### Which biaxial strain in the (0001) plane gives SnS2 (CdI2 type) the wanted volume per atom

Calculations with MACE-MPA-0+D3(BJ) in MACE determine at which biaxial strain in the (0001) plane the volume per atom of SnS2 (CdI2 type) reaches 22.32 Å³, to within 0.04 Å³. No setting other than -1.6, -0.8, 0, +0.8 and +1.6 % can be run.

Run one, at 0 %: 22.20 Å³.

It is known that stretching a crystal usually gives it more volume. The value so far is too low, so the search continues with +0.8 %, which yields 22.42 Å³.

The settings 0 % and +0.8 % are neighbours, and the target of 22.32 Å³ falls between their results. Neither is within tolerance. The best available is +0.8 %, with 22.42 Å³. Interpolation between the two suggests about +0.44 %.